The question now is at which biaxial strain in the (001) plane the band gap of Ga2AsP (P-4m2) reaches 0.73 eV, to within 0.01 eV. I answer it with PBE+SOC calculations in GPAW. The geometries used here come from an earlier relaxation with PBE, which is a different method. My calculations are limited to the following settings: -0.5, 0, +0.5 and +1 %.

Starting at 0 %, I find 0.78 eV.
Too high, then. I do not yet know which way to move, so I try -0.5 %, which gives 0.81 eV.
The linear estimate from the last two runs is about +0.83 %. The nearest setting I can use is +1 %, and there I obtain 0.69 eV.
From a straight line through the two latest points I estimate about +0.50 %. So I run at +0.5 %, the nearest setting available, and find 0.76 eV.
No available setting works here. The target of 0.73 eV falls between the results of the neighbours +0.5 % and +1 %, and neither is within the tolerance. The closest is +0.5 % at 0.76 eV. Interpolating linearly, I would expect the target at roughly +0.71 %.